Which of 11 crystals that contain hafnium has a bulk modulus of 199 GPa within 5 GPa is determined by PET-OMat-S calculations in UPET 0.3.1, one candidate at a time.

Each candidate's formation energy, as obtained in earlier calculations, is given in the table.

```
candidate   structure  formation energy (eV/atom)
HfCuN2       I4_1/amd                       -0.74
Hf3VB4             Pm                       -0.70
Hf2TiVN4       I4/mmm                       -1.58
Zr2Hf2TiN5       Immm                       -1.78
Hf6SiSnB          P-6                       -0.46
HfNiPd2Si4         Pm                       -0.41
HfCrAlC        P6_3mc                       -0.40
Zr3HfN4        P4/mmm                       -1.81
HfTaGa4          Pmmm                       -0.13
ZrHfMo4N6        P3m1                       -0.74
Hf4NbC5        I4/mmm                       -0.92
```

The choice is guided by earlier results for crystals that contain hafnium: where the formation energy is higher, the bulk modulus is mostly lower.

HfTaGa4 comes first and gives 105 GPa. To raise the result, Hf4NbC5 is chosen for its lower formation energy of -0.92 eV/atom. It gives 242 GPa. The last two results, joined by a straight line, point to a formation energy of about -0.67 eV/atom. The nearest candidate left is Hf3VB4 (-0.70 eV/atom), which gives 198 GPa. The result meets the target of 199 GPa within tolerance, and the search ends with this crystal after three runs.